We determine the share of Se replaced by S at which InCuSe2 (I-42d) attains a volume per atom of 22.50 Å³ to within 0.20 Å³, using PBE0-1/3 in the unnamed code. Runs can be carried out only at 0, 25, 50, 75 and 100 %, with no intermediate settings.

The first run, at 25 %, gives 23.84 Å³.

Too high, but a single point leaves the direction open, so a second run follows at 75 %. It yields 22.20 Å³.

With the target bracketed by 25 % and 75 %, the next run is at 50 %. It yields 23.00 Å³.

The target of 22.50 Å³ is bracketed by the neighbouring settings 50 % and 75 %, and no setting lies in between. Of the two, 75 % comes closer with 22.20 Å³, still outside the tolerance. Linear interpolation suggests about 66 %.